We sought the strain along [010] under uniaxial stress at which the volume per atom of MgZn4CdO6 (Cm) reaches 12.721 Å³, within 0.004 Å³, using SevenNet-l3i5+D3(BJ) calculations in SevenNet. Within this study, runs can be made at -2.4, -1.6, -0.8 and 0 % and at no other setting.

We started at 0 %, which gives 12.777 Å³. At this stage the result was too high. It is known that stretching a crystal usually gives it more volume, so -0.8 % was chosen next, giving 12.750 Å³.

From a straight line through the two most recent points, the target lies at roughly -1.66 %. At -1.6 %, the closest setting available, we obtain 12.720 Å³. Since this result is within the tolerance, no further runs were needed. In total, the search took three runs.